Dependence of the ionisation energy of GeO2 (P4_2/mnm) on the thickness of a film with (100) faces

The aim is to find the thickness of a film with (100) faces at which the ionisation energy of GeO2 (P4_2/mnm) reaches 8.449 eV, within 0.010 eV. Calculations with PBEsol in Quantum ESPRESSO are used to answer this. Calculations are available only at the settings 4.4, 6.6, 8.8 and 11.1 Å.

A first calculation at 4.4 Å gives a value of 8.599 eV. First run: extreme setting, value too high. Only the settings on one side remain, so 6.6 Å comes next. Result: 8.481 eV. A further step in the same direction is needed, as the target was not yet reached. At 8.8 Å, the result is 8.444 eV. This is close enough to the target of 8.449 eV, and the search stops.

The table below lists all runs described above, in the order in which they were carried out.

| thickness (Å) | ionisation energy (eV) |
|---|---|
| 4.4 | 8.599 |
| 6.6 | 8.481 |
| 8.8 | 8.444 |